Which of the crystals of three elements meets a set transverse speed of sound

Which of 10 crystals of three elements has a transverse speed of sound of 2.15 km/s, within 0.04 km/s? To answer this, SevenNet-0+D3(BJ) calculations in SevenNet were run for one candidate at a time.

Each candidate's mean atomic mass was available in advance and is tabulated here.

| candidate | structure | mean atomic mass (u) |
|---|---|---|
| MgMnSe2 | P-4m2 | 59.3 |
| Al5Sb4As | Imm2 | 69.7 |
| CsRbS | P4/nmm | 83.5 |
| In2HgS4 | I-4 | 79.8 |
| LiInO2 | P4_12_12 | 38.4 |
| SrTeO3 | P2_1/m | 52.6 |
| In2BiAs | P-4m2 | 128.4 |
| GeSnO4 | Pmmm | 42.6 |
| Nb4Cu2O11 | C2/m | 39.7 |
| Al2SbAs | P-4m2 | 62.7 |

Earlier data on crystals of three elements linked a higher mean atomic mass with a lower transverse speed of sound in most cases. This relation, limited to crystals of three elements, directed the search.

1. For Nb4Cu2O11, the first candidate, the result was 1.73 km/s.
2. Too low. A lower mean atomic mass was sought, and LiInO2, at 38.4 u, gave 2.15 km/s.

This crystal met the target, so the search stopped here.